## Search over biaxial strain in the (0001) plane for a chosen mean nearest-neighbour distance of SrMgSe2 (R-3m)

At which biaxial strain in the (0001) plane does the mean nearest-neighbour distance of SrMgSe2 (R-3m) come to 2.8473 Å, within 0.0020 Å? This was determined from PBEsol calculations in GPAW 26.7.0. Apart from -1.5, -0.75, 0, +0.75 and +1.5 %, no settings are accessible to the runs.

The first run, at 0 %, gives 2.8571 Å. The value so far is too high. Since stretching a crystal usually moves its atoms apart, the next run uses -1.5 %, which gives 2.8369 Å. From a straight line through the two most recent results, the target should be met near -0.73 %. The run was made at -0.75 %, the nearest possible setting, giving 2.8470 Å. The target of 2.8473 Å is thus met within tolerance, and the search stops here.

For reference, the complete set of runs is given below, in the order in which they were performed.

| strain (%) | mean nearest-neighbour distance (Å) |
|---|---|
| 0 | 2.8571 |
| -1.5 | 2.8369 |
| -0.75 | 2.8470 |